Task: find the biaxial strain in the (100) plane at which TaCoIrRu (Pmmm) has a Fermi velocity of 3.93 ×10⁵ m/s (tolerance 0.02 ×10⁵ m/s). Method: PBEsol, in GPAW. Runs can be made only at -1.5, -1, -0.5 and 0 %.

The first run is at −0.5 % and gives 4.04 ×10⁵ m/s. The result exceeds the target. To find the direction, a second run is made at 0 %, giving 3.94 ×10⁵ m/s. That meets the target of 3.93 ×10⁵ m/s within the tolerance, so no further run is needed.